We want to find the biaxial strain in the (001) plane at which RuO2 (rutile) has a mean nearest-neighbour distance of 1.9526 Å, allowing a tolerance of 0.0040 Å. The calculations use PBEsol in VASP. Only the settings -3, -1.5, 0, +1.5 and +3 % were available for the runs.

A first calculation at 0 % gives a value of 1.9331 Å. Because stretching a crystal usually moves its atoms apart, a result that is too low tells us which side of the range to try next. We therefore choose +3 % and obtain 1.9680 Å.

Drawing a straight line through the two most recent points gives roughly +1.7 % for the target. The closest setting we can use is +1.5 %, and it yields 1.9521 Å. The search ends here, since 1.9521 Å at +1.5 % lies within the tolerance.